This search concerns HfTiO4 (I-4m2): which pressure brings its density to 6.72 g/cm³, within 0.02 g/cm³? Each run is a calculation with PBEsol in VASP. Only the settings 0, 2.5, 5 and 10 GPa are available for runs.

The search begins at 0 GPa, with a result of 6.40 g/cm³. As pressure raises the density, and the present result is too low, the setting 5 GPa lies on the appropriate side. Its run gives 6.56 g/cm³. A linear estimate through the two latest runs gives about 10.0 GPa. The run at the nearest setting, 10 GPa, yields 6.72 g/cm³. This agrees with the target of 6.72 g/cm³ within the tolerance. The search stops.